## Finding the biaxial strain in the (001) plane for a set band gap in Mn4ZnCdO8 (F222)

Runs with PBEsol in VASP determine the biaxial strain in the (001) plane at which Mn4ZnCdO8 (F222) has a band gap of 0.9 eV, within 0.1 eV. Only the settings -1.5, 0, +1.5 and +3 % are available for this search.

At 0 %, the first calculation gives 0.7 eV.

This is below the target. One run does not show which way to move, so a second run follows at -1.5 %. It gives 0.9 eV. This result is close enough to 0.9 eV, and the search ends after two runs.